Using VASP with LDA, we search for the share of Al replaced by Ge that brings the mean nearest-neighbour distance of AlNi (CsCl type) to 2.4625 Å within 0.0020 Å. Calculations are available only at 0, 25, 50, 75 and 100 %.

We begin at 0 % and obtain 2.4570 Å. The first run, at an extreme setting, gave a value too low, so only settings on one side remain. 50 % is next and gives 2.4735 Å.

Linear estimation puts the target at about 17 %. The nearest setting available is 25 %, giving 2.4627 Å. This is within tolerance of the target, and no further runs are needed.